Which of 11 crystals of space group P3m1 that contain carbon has a density of 4.990 g/cm³, within 0.300 g/cm³? Candidates are calculated one at a time with SevenNet-l3i5 in SevenNet. The mean atomic mass is available for all candidates and appears in the following table.

```
candidate	mean atomic mass (u)
NbWCN	75.7
SnC	65.4
Si5SnC6	27.6
Nb5MoC3N3	53.2
Si2SnPbC2	67.7
Hf3Nb3Al2C4	76.3
Ti3V3Al2C4	33.2
Si2GeSnC2	45.3
VWC	82.3
Si4Ge3C	42.8
Hf3Al2W3C4	99.1
```

Among crystals of space group P3m1 that contain carbon, a higher mean atomic mass mostly goes with a higher density. This is known from earlier results. We use it to choose the next candidate.

Starting with SnC, the result is 6.623 g/cm³. The result is above the target. A lower mean atomic mass is chosen next: Si2GeSnC2, with 45.3 u, which gives 4.823 g/cm³. The result agrees with the target of 4.990 g/cm³ within the tolerance. This crystal is the one looked for.